### Choice of a crystal with a prescribed band gap from crystals that contain indium

I searched 11 crystals that contain indium for a band gap of 1.499 eV within 0.060 eV. The band gap of each candidate was computed individually with LDA in CP2K 2026.2. The structures used here had previously been relaxed with PBEsol. The candidates and their known mean atomic masses are as follows.

```
candidate	structure	mean atomic mass (u)
Al3InP4	Pm	39.96
Ga2InN3	Cm	49.38
Y6ScInN8	R-3m	50.33
GaInTeSe	Ima2	97.78
Ga4InBN6	P3m1	40.71
La2Ga11In	Cm	82.83
Al2Ga2InSb5	R3m	91.70
Ga5InN6	C2/m	45.62
Mg3In2GeO8	Cm	35.94
YScIn4As5N	P3m1	81.81
Al4GaIn3	Pm	65.26
```

Among crystals that contain indium, a higher mean atomic mass has mostly gone with a smaller band gap in earlier results. This guided the choice of candidates.

1. I began with Y6ScInN8, which gave 0.275 eV.
2. This is too low, so I turned to a crystal with a lower mean atomic mass: Mg3In2GeO8, whose mean atomic mass is 35.94 u. It gave 1.708 eV.
3. I estimated the required mean atomic mass at about 38.04 u with a straight line through the last two points. Al3InP4, at 39.96 u, was the closest match left and gave 1.468 eV.

Its value matches the target of 1.499 eV within the tolerance, so this is the crystal I was looking for.